Finding a crystal with a wanted mean nearest-neighbour distance among crystals that contain arsenic

This search goes through 9 crystals that contain arsenic to find one with a mean nearest-neighbour distance of 2.4924 Å, within 0.0070 Å. The mean nearest-neighbour distance is calculated with PET-MAD-S 1.6 in UPET, one candidate at a time. The mean atomic mass of each candidate is already known, as listed in the table below.

| candidate | mean atomic mass (u) |
|---|---|
| AlGaSbAs (Pm) | 73.3 |
| GaIn2AsP2 (I-4m2) | 72.7 |
| In5As3P2 (C2) | 86.1 |
| LiCu4As2P (P4/mmm) | 55.2 |
| Ga4SbAs2P (Amm2) | 72.7 |
| Al6Sb3As2P (Cm) | 59.0 |
| Cd2Si2AsP3 (C2) | 56.1 |
| BeAgAs (P6_3/mmc) | 63.9 |
| ScAlIn2As4 (P3m1) | 75.2 |

Earlier results for crystals that contain arsenic show that those with a higher mean atomic mass mostly have a larger mean nearest-neighbour distance. We can use this to guide the choice.

To start, we calculate ScAlIn2As4 and obtain 2.5680 Å.

Because the result is too high, we choose BeAgAs, whose mean atomic mass of 63.9 u is lower. Its result is 2.4592 Å.

This is too low, so a crystal with a higher mean atomic mass is taken next: GaIn2AsP2, with 72.7 u. It gives 2.4911 Å.

That value is close enough to the target of 2.4924 Å, and this crystal is the one the search was after. It took three runs.